Finding a crystal with the required volume per atom among crystals of space group R3

Task: among 9 crystals of space group R3, identify one whose volume per atom is 12.14 Å³ to within 0.40 Å³. The volume per atom is obtained with PET-OMat-S calculations in UPET 0.3.1, one crystal at a time. For every candidate the mean atomic mass is known in advance:

```
candidate       mean atomic mass (u)
LaAl2SbO6                         41
FeRe3Si4                          91
Fe3Co3Pd                          64
Sc3AlGa4S12                       41
In6Ni2CuAg3Au3                   119
Al3GaO6                           25
Ni4SiGe3                          60
TiAl2BiO6                         41
Al2FeBiO6                         41
```

Earlier results for crystals of space group R3 show that those with a higher mean atomic mass mostly have a larger volume per atom. This guides the choice. First, In6Ni2CuAg3Au3: 19.78 Å³. The result is too high, so a crystal with a lower mean atomic mass comes next: Fe3Co3Pd, with a mean atomic mass of 64 u. It gives 11.99 Å³. We have found the crystal matching 12.14 Å³, after two runs.